Which of 9 crystals of two elements has an effective hole mass of 0.19 mₑ, within 0.02 mₑ? This is found by calculations with LDA in Elk, one candidate at a time. For the structures, an earlier relaxation with r2SCAN was used. For each candidate, band gap has already been calculated. The results are given in the table.

| candidate | structure | band gap (eV) |
|---|---|---|
| CsAu | CsCl type | 0.92 |
| AgCl | rock salt | 0.61 |
| Na3Sb | Fm-3m | 0.37 |
| CdS | zinc blende | 0.81 |
| CaS | rock salt | 2.16 |
| SiSn | zinc blende | 0.38 |
| SiC | wurtzite | 2.16 |
| Bi2O3 | P-3m1 | 1.08 |
| SnC | zinc blende | 0.76 |

Earlier results for crystals of two elements show that those with a larger band gap mostly have a larger effective hole mass. This is used to guide the choice. First, CaS is calculated. The result is 0.47 mₑ. The value is too high. The next candidate, CsAu, has a smaller band gap (0.92 eV). For it, 0.19 mₑ is obtained. This crystal is accordingly the one looked for, and no further crystals are examined.